# Films with (100) faces: finding a crystal by its ionisation energy

Among 13 films with (100) faces, find one with an ionisation energy of 4.440 eV to within 0.100 eV. Each candidate needs its own PBE calculation in GPAW.

We start from known values. Earlier calculations give the band gap listed here for each candidate.

| candidate | crystal structure | film | band gap (eV) |
|---|---|---|---|
| Ga2SeS2(100) | Imm2 | 3.7 Å | 2.5 |
| CdSnO3(100) | C2/m | 17.4 Å | 0.8 |
| SiGe2Sn(100) | C2/m | 6.8 Å, H-capped | 0.2 |
| GaIn4As5(100) | Imm2 | 8.6 Å | 0.8 |
| MgZnF4(100) | Cmmm | 10.1 Å | 4.1 |
| In3AsP2(100) | I-4m2 | 8.5 Å | 1.0 |
| HfSnO4(100) | C2/m | 10.5 Å | 1.7 |
| Al2GaP3(100) | I-4m2 | 3.9 Å | 2.2 |
| SrSnN2(100) | P4/nmm | 8.0 Å | 0.2 |
| AlGa2As3(100) | Imm2 | 6.1 Å | 0.4 |
| MgTiO3(100) | C2/m | 6.3 Å | 4.0 |
| SnSiO4(100) | P2_1 | 13.9 Å | 2.5 |
| Ge5C(100) | Imm2 | 3.8 Å | 0.7 |

Earlier work on films with (100) faces helps here. In those crystals, the ionisation energy mostly rises as the band gap rises. So we pick candidates accordingly.

1. Ga2SeS2(100) comes first. Its ionisation energy is 6.079 eV.
2. This is above the target. Next comes In3AsP2(100), whose band gap is smaller: 1.0 eV. It gives 5.081 eV.
3. The result is above the target. We move to AlGa2As3(100), with a smaller band gap of 0.4 eV. Its result is 5.140 eV.
4. AlGa2As3(100) does not follow the rule of thumb. Its result is further from the target. Other things besides the band gap matter, so we press on. A smaller band gap should bring the value down. So we try SiGe2Sn(100), at 0.2 eV. The result is 4.420 eV.

The search ends here. This crystal is the one.